The goal is a crystal with a density of 4.717 g/cm³. A deviation of up to 0.300 g/cm³ is accepted. There are 10 crystals of space group Pmn2_1 to choose from. We calculate them one by one with PET-OMat-S in UPET. Each candidate is listed below with its known mean atomic mass.

```
candidate,mean atomic mass (u)
PtRu,148.1
ZrTiSi2,48.8
HfVSi2,71.4
NbVO5,32.0
ScAlAsP,44.5
AuRuGe2,110.8
AlAgSe2,73.2
Ni4SiGe,55.9
Hg2SeS,128.1
NiRuGe2,76.3
```

Earlier results for crystals of space group Pmn2_1 show that those with a higher mean atomic mass mostly have a higher density. This guides the choice of candidate.

The search begins with ScAlAsP, which gives a density of 3.203 g/cm³. Since the result is too low, ZrTiSi2 comes next. Its mean atomic mass of 48.8 u is higher. The calculation gives 4.950 g/cm³. This meets the target of 4.717 g/cm³, so the search ends here.